Among 13 crystals of space group P4/mbm, which one has a shear modulus of 16 GPa, within 4 GPa? PET-MAD-S 1.6 calculations in UPET 0.3.1 are run for one candidate at a time.

From earlier calculations, the candidates have the following values of mean nearest-neighbour distance.

| candidate | mean nearest-neighbour distance (Å) |
|---|---|
| Cs2IF | 3.1594 |
| KCaI3 | 3.2251 |
| Y2MgSb2 | 3.0436 |
| CsPbI3 | 3.3527 |
| RbAsTe2 | 3.0235 |
| Na3SiH7 | 1.8808 |
| Rb3SiH7 | 2.0629 |
| TiNb2Si2 | 2.5183 |
| TiTa2Si2 | 2.4981 |
| KAsTe2 | 2.9931 |
| CsAsTe2 | 3.0487 |
| Zr2TiSi2 | 2.5954 |
| YB2C2 | 1.7563 |

For crystals of space group P4/mbm, earlier results indicate that the shear modulus is mostly lower where the mean nearest-neighbour distance is larger. The search uses this to decide which candidate to try.

1. The first candidate is Cs2IF. Its shear modulus is 6 GPa.
2. The result is below the target. CsAsTe2 has a smaller mean nearest-neighbour distance (3.0487 Å) and is tried next. It gives 7 GPa.
3. By a straight line through the two latest results, the target lies near a mean nearest-neighbour distance of 2.0524 Å. Rb3SiH7 is closest among the rest, at 2.0629 Å, and gives 9 GPa.
4. This is too low. The next candidate is Na3SiH7, whose mean nearest-neighbour distance is smaller, at 1.8808 Å. It gives 14 GPa.

This is the one that was looked for, with the target of 16 GPa met.